### Locating the strain along [001] under uniaxial stress at which SrC2 (I4/mmm) reaches a set volume per atom

For SrC2 (I4/mmm), we look for the strain along [001] under uniaxial stress at which the volume per atom equals 18.767 Å³ to within 0.020 Å³. Each run uses PBEsol in VASP 6.6.1. Calculations can be done at 0, +1, +2 and +3 % only, which sets the resolution of the answer.

The first run, at 0 %, gives 18.490 Å³. So far the result is too low. It is known that stretching a crystal usually gives it more volume. This points to +1 % as the next setting, which yields 18.629 Å³. A linear estimate from the last two runs puts the target near +2.0 %. We run at +2 %, the closest available setting, and obtain 18.768 Å³. The result is close enough to 18.767 Å³, and no further runs are needed.